We look for the strain along [110] under uniaxial stress that brings the density of KTaO3 (cubic perovskite) to 7.11 g/cm³, within 0.01 g/cm³, using PBEsol calculations in CP2K 2026.2. Only the settings -1.5, 0, +1.5 and +3 % are available for calculation.

The search opens at +1.5 % with a result of 7.05 g/cm³.

So far the result is too low, and physics points the way: stretching a crystal usually lowers its density. The search therefore tries 0 % and obtains 7.11 g/cm³. The value falls inside the tolerance around the target, which ends the search after two runs.